Which of 10 crystals that contain titanium has a band gap of 2.41 eV, within 0.10 eV? We answer this one candidate at a time. Each calculation uses LAK in VASP. Earlier calculations give the mean nearest-neighbour distance of each candidate. The table lists these values.

| candidate | structure | mean nearest-neighbour distance (Å) |
|---|---|---|
| Sr2TiPbO6 | Fm-3m | 2.1674 |
| SrTiO3 | P4mm | 2.1105 |
| Sr2Ti2O5 | P4/mmm | 2.1473 |
| TiSi3O8 | C2/m | 1.7884 |
| HfTiPb2O6 | P4/mmm | 2.1614 |
| TiGeN2O | Cc | 1.8215 |
| Ti3WSi4 | Pmm2 | 2.6231 |
| TiVSi2 | R-3m | 2.4814 |
| Ba2HfTiO6 | P4/mmm | 2.1970 |
| HfTi2Ni2Si3 | Pm | 2.4058 |

Among crystals that contain titanium, a larger mean nearest-neighbour distance mostly goes with a smaller band gap. Earlier results show this. We use it to pick the next candidate. The search begins with TiGeN2O. It gives 2.99 eV. Too high. The next candidate needs a larger mean nearest-neighbour distance. We take SrTiO3, at 2.1105 Å. The result is 2.38 eV. This crystal meets the target of 2.41 eV. The search stops here.